Determination of the pressure that gives ZrWMo2N4 (P2/m) a specified mean nearest-neighbour distance

Calculations with PBEsol in VASP are used to find the pressure at which the mean nearest-neighbour distance of ZrWMo2N4 (P2/m) comes to 2.1607 Å, to within 0.0004 Å. Calculations are available only at 0, 1.5, 3 and 4.5 GPa.

At 0 GPa, the starting point, the calculation gives 2.1690 Å.

The value obtained so far is too high. Since pressure usually brings the atoms closer together, the next setting is 3 GPa, which gives 2.1635 Å.

A straight line through the last two runs reaches the target at about 4.5 GPa. The nearest available setting lies at 4.5 GPa, where the result is 2.1608 Å.

This is within the tolerance of the target, and the search ends here.

All runs are listed in the following table in the order of their execution.

| pressure (GPa) | mean nearest-neighbour distance (Å) |
|---|---|
| 0 | 2.1690 |
| 3 | 2.1635 |
| 4.5 | 2.1608 |